At which biaxial strain in the (010) plane does the in-plane stress of Al3B5As8 (Cm) reach 4.00 GPa, within 0.40 GPa? We answer this with PET-MAD-S 1.6 calculations in UPET. You can only run the calculation at the following settings: -2, -1, +1 and +2 %.

Our first run is at −2 %. The result is −4.53 GPa. We move to −1 %, since the value so far is too low and more stretching needs more tensile stress. This run gives −2.15 GPa. Drawing a straight line through the last two results, we expect the target at about +1.6 %. We run at the closest available setting, +2 %, and get 3.86 GPa. That is close enough to the target of 4.00 GPa, and we stop after three runs.